Question: which of 10 crystals of space group C2/m that contain nickel has a Young's modulus of 320.2 GPa, within 2.0 GPa? The Young's modulus is calculated with EAM in LAMMPS, one candidate at a time.

Known volumes per atom of the candidates, from earlier calculations:

| candidate | volume per atom (Å³) |
|---|---|
| Co2NiPt | 11.73 |
| CoNi6Pt7 | 12.65 |
| Co2NiPdPt2 | 12.86 |
| Ni2AgAu | 14.41 |
| Fe2Ni5 | 10.54 |
| Fe4NiPd2Pt | 12.68 |
| CoNi2Pd | 12.13 |
| CoNi2Pt | 11.62 |
| Co3NiCu2 | 11.30 |
| Ni2Mo3 | 14.31 |

The choice uses a trend from earlier results for crystals of space group C2/m that contain nickel: where the volume per atom is larger, the Young's modulus is mostly lower. Starting with Ni2Mo3, the calculation gives 196.6 GPa. To raise the result, the next crystal has a smaller volume per atom: CoNi2Pt, 11.62 Å³, giving 174.4 GPa. CoNi2Pt does not follow the guide, as its result moved away from the target. So more than volume per atom matters, and the search continues. Since the value is too low, the next candidate has a smaller volume per atom: Fe2Ni5, with 10.54 Å³. Result: 321.1 GPa. With this result the target 320.2 GPa is met, and this crystal is the answer.